A wanted volume per atom for BaFeCoAs2 (I-4m2) by adjusting the biaxial strain in the (100) plane

Sought: the biaxial strain in the (100) plane that brings the volume per atom of BaFeCoAs2 (I-4m2) to 19.61 Å³, within 0.05 Å³. Each run uses MACE-MPA-0 in MACE 0.3.16. The available settings are -2.4, -1.2, 0, +1.2 and +2.4 %. No other setting can be run.

At 0 %, the first calculation gives 19.77 Å³. It is known that stretching a crystal usually gives it more volume. Because the current value is too high, the next run used −1.2 % and obtained 19.50 Å³. No available setting meets the tolerance. The target of 19.61 Å³ falls between the results of the adjacent settings −1.2 % and 0 %, with −1.2 % the closer at 19.50 Å³. By linear interpolation the target would be reached at about −0.7 %.